Which of the crystals of space group R3 has the wanted band gap

Target: a band gap of 1.0 eV, within 0.1 eV. The candidates are 13 crystals of space group R3. We run RPBE calculations in SIESTA 5.4.2, one crystal after another. We did not relax the structures again here. They had already been relaxed with PBEsol.

The mean atomic mass is already known for every candidate. It is listed below.

```
candidate     mean atomic mass (u)
NaLiTaNbO6                    40.0
GaIn3O6                       51.0
CoNi3Sn4                      88.7
AlGa2InO6                     37.7
Sc2Al3In3O12                  35.4
Na2TaNbO6                     41.6
HfTiCd2O6                     54.7
Sc2Ga3In3O12                  41.8
CoIr3Sn4                     138.8
AlGa2InSe6                    75.5
AlGa2InS6                     47.4
MgZnGeSnO6                    37.7
AlFeBi2O6                     59.7
```

Among crystals of space group R3, a higher mean atomic mass mostly goes with a smaller band gap. This comes from earlier results. It helps us pick the next candidate.

The search begins with Sc2Al3In3O12, which gives 3.3 eV. Since the value is too high, we look for a higher mean atomic mass. CoNi3Sn4 has 88.7 u. It gives 0.0 eV. A straight line through the last two results puts the target at a mean atomic mass of about 72.5 u. Of the remaining candidates, AlGa2InSe6 comes nearest (75.5 u). It gives 0.0 eV. Since the value is too low, we look for a lower mean atomic mass. GaIn3O6 has 51.0 u. It gives 1.5 eV. A straight line through the last two points hits the target near a mean atomic mass of 59.2 u. The best remaining match is AlFeBi2O6, at 59.7 u. Its result is 1.0 eV. This crystal meets the target of 1.0 eV within the tolerance. We stop here, after five runs.